Searching crystals of three elements for a chosen maximum atomic spin moment

The goal here is to find, among 12 crystals of three elements, a crystal with a maximum atomic spin moment of 4.0 μB, within 0.2 μB. Each candidate is calculated separately with PBE+U in VASP.

The table below collects the volume per atom of the candidates, taken from earlier calculations.

```
candidate,volume per atom (Å³)
Gd5Ge2B8 (P4/mbm),14.8
Na3FeO3 (P2_1/c),14.1
Cr2SeO6 (P4_2/mnm),10.2
In2Co2O5 (P6_3/mmc),13.4
Eu4MgRh (F-43m),33.9
MnSnO3 (R-3),12.5
Ca6Mn5O15 (R32),12.5
Rb3Fe2F9 (P6_3/mmc),17.5
EuCrSi3 (P6_3mc),17.3
Eu2Zn3Hg6 (R-3c),24.3
V2Zn2O7 (C2/c),14.1
FeNiF5 (C2/c),12.9
```

Among crystals of three elements, earlier results suggest that the maximum atomic spin moment is mostly larger when the volume per atom is larger. The search makes use of this trend. The search starts with Cr2SeO6, which gives 2.9 μB. Too low. The next choice is In2Co2O5, with a larger volume per atom of 13.4 Å³, and it yields 2.7 μB. The result for In2Co2O5 moved away from the target, against the rule of thumb. So the volume per atom is not all that counts. The search goes on. Since the result is below the target, we look for a larger volume per atom. Rb3Fe2F9, at 17.5 Å³, gives 4.4 μB. The linear estimate from the last two results is a volume per atom of about 16.5 Å³. The closest remaining candidate is EuCrSi3, with 17.3 Å³, and it yields 6.7 μB. For EuCrSi3, the value moved away from the target, contrary to the rule of thumb. This shows that the volume per atom does not decide everything, and we continue. Since the result is above the target, we look for a smaller volume per atom. Na3FeO3, at 14.1 Å³, gives 4.1 μB. The search ends here, as this crystal matches what we were looking for.